**Finding a crystal with a given Young's modulus among crystals of space group P-6m2 that contain oxygen**

Which of 11 crystals of space group P-6m2 that contain oxygen has a Young's modulus of 67 GPa, within 5 GPa? We calculate the Young's modulus one candidate at a time with PBEsol in the unnamed plane-wave code.

The table below lists the mean nearest-neighbour distance for each candidate, as known from earlier calculations.

| candidate | mean nearest-neighbour distance (Å) |
|---|---|
| LaScIn2O6 | 2.1654 |
| LaLuO3 | 2.2855 |
| Sc2AgAuO4 | 2.0555 |
| Ga2AgAuO4 | 2.0170 |
| AlGaIn2O6 | 1.9629 |
| Y2ScAlO6 | 2.0068 |
| ScAlIn2O6 | 2.0011 |
| Lu2ScAlO6 | 1.9969 |
| ScAlBi2O6 | 2.0436 |
| Y2AgAuO4 | 2.0786 |
| In2AgAuO4 | 2.0812 |

For crystals of space group P-6m2 that contain oxygen, earlier results mostly pair a larger mean nearest-neighbour distance with a lower Young's modulus. Candidates are picked with this in mind.

We start with Y2AgAuO4, which gives 82 GPa.

Above target, so we choose a larger mean nearest-neighbour distance. In2AgAuO4 (2.0812 Å) gives 90 GPa.

With In2AgAuO4, the value moved away from the target despite the rule of thumb. Since mean nearest-neighbour distance does not settle it alone, the search continues. With the result too high, we turn to LaScIn2O6, which has a larger mean nearest-neighbour distance (2.1654 Å). Result: 65 GPa.

With this result, the crystal that was looked for is found after three runs.